Using VASP with r2SCAN, we locate the biaxial strain in the (11-20) plane at which NbCrAlC (P-6m2) reaches a mean nearest-neighbour distance of 2.229 Å to within 0.001 Å. The available settings are limited to 0, +0.8, +1.6 and +2.4 %.

The search begins at 0 %, which gives 2.225 Å. We know that stretching a crystal usually moves its atoms apart. As the present value is too low, the search continues with +0.8 % and obtains 2.229 Å. This satisfies the tolerance, and the search concludes.